Problem: which of 13 crystals of space group P4/mmm that contain tellurium has a bulk modulus of 58.5 GPa, within 2.0 GPa? The bulk modulus is calculated for one candidate at a time with PBEsol in GPAW.

From earlier calculations we already have the mean nearest-neighbour distance for every candidate:

```
candidate   mean nearest-neighbour distance (Å)
GeSnTe2                                    3.05
Ge2TeSe                                    2.87
Pb2TeS                                     3.09
GaInTe2                                    2.98
HgCdTe2                                    2.99
WTeO6                                      1.89
SrMgTe2                                    3.16
HfTeF2                                     2.23
Pb2TeSe                                    3.14
Sn4Te3Se                                   3.05
SnPb3Te3Se                                 3.10
Te                                         3.13
Li3TlTe2Se                                 2.84
```

Earlier results for crystals of space group P4/mmm that contain tellurium show that those with a larger mean nearest-neighbour distance mostly have a lower bulk modulus. This guides the choice of the next candidate.

For SrMgTe2, the first candidate, the result is 40.1 GPa. Too low, then. Next is HgCdTe2, whose mean nearest-neighbour distance of 2.99 Å is smaller, and it yields 56.7 GPa. Here we have found the crystal in question, and no further run is needed.